Tuning the mean nearest-neighbour distance of WO3 (Cmcm) through the strain along [001] under uniaxial stress

Using r2SCAN in VASP, we look for the strain along [001] under uniaxial stress that brings the mean nearest-neighbour distance of WO3 (Cmcm) to 1.835 Å, within 0.001 Å. Keep in mind, though, that runs are possible at 0, +1.2, +2.4 and +3.6 % and nowhere in between.

Beginning at 0 %, the result is 1.811 Å. What we have so far is too low. Physics helps here: stretching a crystal usually moves its atoms apart. Following that, the next setting is +2.4 %, and it gives 1.827 Å.

From the last two runs, a straight line suggests about +3.6 %. So +3.6 % is next, being the nearest we have, and it comes out at 1.835 Å. That is within the tolerance of the target, so the search stops here.